At which biaxial strain in the (001) plane does the density of Fe2NiPt5 (I4/mmm) come to 17.40 g/cm³, within 0.03 g/cm³? We answered this with PBEsol calculations in the unnamed code. Only -3.6, -2.4, -1.2 and 0 % are available as settings for the runs.

A first calculation at 0 % yields 17.20 g/cm³. The current result is too low. Because stretching a crystal usually lowers its density, the search moved to -1.2 %, which gave 17.38 g/cm³. This meets the target within the tolerance. The search required two runs.